A target Debye temperature among crystals of space group Cm

Let's find which of 11 crystals of space group Cm reaches a Debye temperature of 324 K, within 7 K. The Debye temperature of each candidate comes from SevenNet-l3i5 in SevenNet, one at a time.

What we already know for every candidate is the mean atomic mass, listed here.

| candidate | mean atomic mass (u) |
|---|---|
| Cd3HgTe2S2 | 107.1 |
| AlGa2InSb2As2 | 84.3 |
| CaZn4CdO6 | 42.5 |
| Zn3CdO4 | 46.6 |
| Mg3Pb3Se2S4 | 81.7 |
| NbVW2 | 127.9 |
| TaWMoAsP2 | 99.6 |
| Mg3ZnSe4 | 56.8 |
| Al5NiCu | 36.7 |
| CrMoN2 | 44.0 |
| AlGaIn2S5O | 50.3 |

For crystals of space group Cm, the mean atomic mass and the Debye temperature have mostly moved in opposite directions in earlier results: a higher mean atomic mass, a lower Debye temperature. That tells us where to look next.

So we try Mg3Pb3Se2S4 first, and the Debye temperature is 238 K.

Too low. We go to a lower mean atomic mass and take Mg3ZnSe4, whose mean atomic mass is 56.8 u. That gives 247 K.

The result is below the target, so we pick a crystal with a lower mean atomic mass, namely Al5NiCu at 36.7 u, and get 397 K.

Fitting a straight line through the last two results gives a mean atomic mass near 46.5 u. We pick Zn3CdO4, at 46.6 u, the nearest one left, and get 327 K.

That is within the tolerance, so this crystal is the one we were looking for, found after four runs.